### Finding the biaxial strain in the (001) plane at which Co2RhRu (Cmmm) reaches a target maximum atomic spin moment

Finding the biaxial strain in the (001) plane at which the maximum atomic spin moment of Co2RhRu (Cmmm) is 0.838 μB, within 0.005 μB, took several PBEsol calculations in VASP 6.6.1, which I describe below. Runs are possible only at -0.8, 0, +0.8 and +1.6 %, so that is the set of settings to choose from.

My starting point was 0 %, and the result there was 0.865 μB. It was too high, and without a second point I had no idea which way to go, so I ran -0.8 % as well, giving 0.840 μB. Since this lies within the tolerance, the search was complete after two runs.